# Choice of biaxial strain in the (100) plane to reach a specified in-plane stress for Sr2PtTeO6 (I4/m)

Using SevenNet with SevenNet-l3i5, a series of runs is made to locate the biaxial strain in the (100) plane at which the in-plane stress of Sr2PtTeO6 (I4/m) matches -2.1 GPa to within 0.3 GPa. The set of permitted settings is limited to -1.5, -0.75, +0.75 and +1.5 %, and any run must use one of these.

Starting at -1.5 % yields -3.0 GPa.

The value so far is too low. Since more stretching needs more tensile stress, the next setting lies on the side this indicates, and -0.75 % gives -1.5 GPa.

The target of -2.1 GPa falls between the results for -1.5 % and -0.75 %, two neighbouring settings, and outside the tolerance of both. The search therefore closes with no setting found. The nearest result is -1.5 GPa, from -0.75 %, and a straight-line estimate places the target at about -1.05 %.